**Finding the share of Pb replaced by Ge that gives SnPb3Se4 (Pm-3m) a chosen formation energy**

At what share of Pb replaced by Ge does the formation energy of SnPb3Se4 (Pm-3m) come to -0.283 eV/atom, within 0.009 eV/atom? I answered this with PBEsol calculations in the unnamed plane-wave code. Because the available runs cover just 0, 33.3, 66.7 and 100 %, the question can only be answered to the resolution of these settings.

The first run, at 100 %, gives -0.258 eV/atom. The first run used the setting at one end of the available range, and the value it gave was too high. This meant that only the settings on one side of it were left to try, so the next run used 33.3 %, which gave -0.393 eV/atom. The results at 33.3 % and 100 % are on either side of the target, so 66.7 % was chosen next. This gives -0.304 eV/atom. Although -0.283 eV/atom falls between the results for the adjacent settings 66.7 % and 100 %, neither result is within the tolerance, so no suitable setting was found. The best available is 66.7 %, which gives -0.304 eV/atom. A linear estimate between the two places the target at about 82 %.